# Finding a crystal with a target band gap among crystals that contain indium

We want to find which of 15 crystals that contain indium has a band gap of 2.9 eV, within 0.1 eV. We calculate the band gap for one candidate at a time with revPBE in GPAW. For the geometry, we rely on a prior relaxation with PBEsol. Before the search, we collect the known mean atomic mass of every candidate in a table.

```
candidate        structure  mean atomic mass (u)
YIn2BiO6             P-3m1                    62
Al4GaIn3O12             R3                    36
V3In2N              P4_132                    66
In2Ag7Au5Sn2         I-42m                   138
Al3Ga4InSb8             P1                    91
LuIn2BiO6            P-3m1                    71
In3SbP2               P3m1                    88
InTe           zinc blende                   121
ScAlGaInS6              Cm                    45
ScAl4Ga2InO12           Pm                    30
InBSb2                P3m1                    92
AlGaInP3              P3m1                    51
InFe3O6                 R3                    38
InAu3               I4/mmm                   176
Ga4InN5               R-3m                    46
```

Among crystals that contain indium, a higher mean atomic mass mostly goes with a smaller band gap, according to earlier results. This guides which candidate I pick next.

For the first candidate, ScAlGaInS6, we obtain 1.5 eV.

Since the last value is too low, the next candidate is ScAl4Ga2InO12, with a lower mean atomic mass of 30 u. We obtain 3.1 eV.

The last two results suggest, by a straight line, a mean atomic mass of about 32 u for the target. Among the candidates left, Al4GaIn3O12 (36 u) is nearest, and its result is 2.9 eV.

The search stops here, after three runs, because this crystal meets the target closely enough.